Among 10 crystals of two elements, I want one whose band gap is 5.09 eV, within 0.30 eV. I run B3LYP in VASP, one candidate after another. Structural relaxation was done separately, with r2SCAN+D3(BJ). Known mean atomic mass for all candidates:

| candidate | mean atomic mass (u) |
|---|---|
| RuS2 (Pa-3) | 55.06 |
| RuS2 (Pnnm) | 55.06 |
| CF4 (C2/c) | 17.60 |
| CCl4 (C2/c) | 30.76 |
| GeF4 (C2/c) | 29.72 |
| Te2C (Pa-3) | 89.07 |
| CI4 (C2/c) | 103.92 |
| SiF4 (C2/c) | 20.82 |
| CBr4 (C2/c) | 66.33 |
| SnF4 (C2/c) | 38.94 |

Previous results for crystals of two elements link mean atomic mass and band gap. Those with a higher mean atomic mass mostly have a smaller band gap, and I choose on that basis.

First candidate: GeF4. Result: 8.21 eV. The result is above the target, so the next pick has a higher mean atomic mass. That is RuS2 (Pa-3), with 55.06 u, and it gives 2.20 eV. A linear estimate gives a mean atomic mass of about 42.87 u. Among the remaining candidates, SnF4 is closest with 38.94 u. It gives 5.07 eV. That matches 5.09 eV, so the search ends here.